The question is which of 12 crystals that contain copper has a basal-plane Drude plasma energy of 5.41 eV, within 0.10 eV. The basal-plane Drude plasma energy is calculated for one candidate at a time with PBEsol in VASP.

Values of the Fermi velocity from earlier calculations are available for all candidates and are collected below.

```
candidate          mean Fermi velocity (×10⁵ m/s)
CuAgIrRu (P4mm)                               4.3
InCuAuSn (P3m1)                              10.7
Al2CoCu (R3m)                                 3.4
InNi2Cu (I4/mmm)                              6.6
ZnCu (R-3m)                                  11.6
Ti2CuRu (P4/mmm)                              2.7
Ti2AlCu (P4mm)                                2.5
Ti2AlCu (I4/mmm)                              3.2
TaAlCoCu (P4mm)                               3.6
CuRh (P3m1)                                   3.4
Cu2Pt (CdI2 type)                             8.4
InCu2 (P6/mmm)                               11.1
```

For crystals that contain copper, the basal-plane Drude plasma energy is mostly higher where the Fermi velocity is higher, according to earlier results. This relation informs the selection. The first calculation concerns CuRh. Its basal-plane Drude plasma energy comes out at 6.11 eV. The result lies above the target. Moving to a lower Fermi velocity, the next candidate is Ti2AlCu (P4mm) (2.5 ×10⁵ m/s), which gives 3.78 eV. Joining the last two results by a straight line places the target near a Fermi velocity of 3.1 ×10⁵ m/s. Among the candidates left, Ti2AlCu (I4/mmm) (3.2 ×10⁵ m/s) is the closest, and its calculation yields 5.49 eV. The result matches the target of 5.41 eV within the tolerance, so this crystal is the one sought, found after three runs.